Which of 11 crystals of three elements has a mean nearest-neighbour distance of 1.9838 Å, within 0.0400 Å? We calculate the mean nearest-neighbour distance for one candidate at a time, with LDA in VASP.

The candidates and their known mean atomic masses are listed below.

| candidate | mean atomic mass (u) |
|---|---|
| NbWSi4 (C2/m) | 64.8 |
| Ti2CuAu (P4mm) | 89.1 |
| MgGeN2 (Pna2_1) | 31.2 |
| La2ScCr (Pmm2) | 93.7 |
| NaCoO2 (R-3m) | 28.5 |
| Sr2NCl (R-3m) | 56.2 |
| Ta2Zn4O9 (P-3c1) | 51.2 |
| HfSiO4 (I4_1/amd) | 45.1 |
| NbNiGe (P6_3mc) | 74.7 |
| ZrPt2Si3 (Pmc2_1) | 94.3 |
| ZrTiTe4 (P-3m1) | 108.2 |

Earlier results for crystals of three elements show that those with a higher mean atomic mass mostly have a larger mean nearest-neighbour distance. This guides the choice. ZrTiTe4 comes first and gives 2.7952 Å. Too high. We move to a lower mean atomic mass and take Sr2NCl (56.2 u), which gives 2.6887 Å. The result is above the target, so the next candidate has a lower mean atomic mass. NaCoO2, at 28.5 u, gives 1.9981 Å. That matches the target of 1.9838 Å, so this crystal is the one sought. The search ends after three runs.